Progress on finding the biaxial strain in the (0001) plane that gives Sc12MnCoTe4 (P-62m) the wanted mean nearest-neighbour distance

We have been determining, by calculation with PBEsol in VASP 6.6.1, which biaxial strain in the (0001) plane gives Sc12MnCoTe4 (P-62m) a mean nearest-neighbour distance of 2.807 Å to within 0.001 Å. Our runs are restricted to 0, +0.75, +1.5 and +2.25 %, which means any answer must come from among these points.

A first run at +2.25 % yielded 2.823 Å. Since stretching a crystal usually moves its atoms apart, and the value found so far was too high, the search shifted to +0.75 %, where the result was 2.807 Å. This lies within the tolerance, so the search ended here after two runs.